# Control of mean nearest-neighbour distance in YAl3Ni2 (P6/mmm) by biaxial strain in the (11-20) plane

For YAl3Ni2 (P6/mmm), the biaxial strain in the (11-20) plane is varied until the calculated mean nearest-neighbour distance equals 2.4972 Å within 0.0040 Å. All runs use PBEsol in VASP. Calculations are available only at the following settings: -4.5, -3, -1.5 and 0 %.

The search begins at 0 %, which gives 2.5574 Å.
The value so far is too high. Since stretching a crystal usually moves its atoms apart, the next run uses -1.5 %, which gives 2.5273 Å.
Using a linear estimate from the last two runs, the target lies at about -3.0 %. The nearest available setting, -3 %, gives 2.4976 Å.
This satisfies the tolerance, and the search is concluded.

A summary of the runs, arranged in the order in which they were made, is given in the following table.

```
strain (%)  mean nearest-neighbour distance (Å)
0                                        2.5574
-1.5                                     2.5273
-3                                       2.4976
```